### Screening of crystals that contain bromine for a chosen mean nearest-neighbour distance

This search looks through 10 crystals that contain bromine for a mean nearest-neighbour distance of 1.457 Å, within 0.040 Å. I ran PET-MAD-S 1.6+D3(BJ) calculations in UPET 0.3.1 for one candidate after another.

For every candidate, the mean atomic mass was known beforehand. It is listed below.

| candidate | mean atomic mass (u) |
|---|---|
| ZrHfBr3Cl5 (P1) | 68.7 |
| Nb2Br3Cl5 (P1) | 60.3 |
| HBr (Cmc2_1) | 40.5 |
| Sr2H2BrCl (P4mm) | 48.8 |
| Zr2Br3Cl5 (P1) | 59.9 |
| CsBr (CsCl type) | 106.4 |
| LiAuIBr (P3m1) | 102.7 |
| CuAg3Br4 (P-43m) | 88.3 |
| As4P3Br3 (Cm) | 63.2 |
| C5Br4 (P2_1/c) | 42.2 |

For crystals that contain bromine, earlier results show that a higher mean atomic mass mostly goes with a larger mean nearest-neighbour distance, and I choose the next candidate on that basis.

I started with As4P3Br3 and obtained 2.486 Å.

The result is above the target. Next came HBr, with a lower mean atomic mass of 40.5 u, which gave 1.449 Å.

This crystal is the one I was looking for.